## Which pressure gives YAlO3 (cubic perovskite) the wanted mean nearest-neighbour distance

PBE calculations in VASP are used to find the pressure that gives YAlO3 (cubic perovskite) a mean nearest-neighbour distance of 1.9956 Å. A result within 0.0020 Å counts as a match. The settings that can be computed are 0, 5, 10 and 15 GPa.

The search starts at 0 GPa. The result there is 2.0102 Å. The value so far is too high. It is known that pressure usually brings the atoms closer together. The next setting is therefore 10 GPa. It gives 1.9802 Å. A linear estimate from the last two runs puts the target near 4.9 GPa. The run is made at 5 GPa, the closest available setting. The result is 1.9945 Å. The search ends here, after three runs. The result is within the tolerance.

Runs, in the order performed:

| pressure (GPa) | mean nearest-neighbour distance (Å) |
|---|---|
| 0 | 2.0102 |
| 10 | 1.9802 |
| 5 | 1.9945 |